This study identifies, by calculation, the shear strain between [001] and [100] required for the mean nearest-neighbour distance of Ti3Co2Cu (P4/mmm) to equal 2.5279 Å within 0.0010 Å. All runs use HSEsol as implemented in the unnamed plane-wave code. The settings considered here are limited to 0, +0.75, +1.5 and +2.25 %.

At 0 %, the first run returns 2.5416 Å. With the extreme setting yielding an excessive value in the first run, the remaining candidates all lie on a single side. The subsequent calculation at +0.75 % returns 2.5346 Å. A linear estimate based on the last two runs places the target near +1.47 %. The closest setting available is +1.5 %, which yields 2.5277 Å. Agreement with 2.5279 Å is thus achieved within the tolerance, concluding the search after three runs.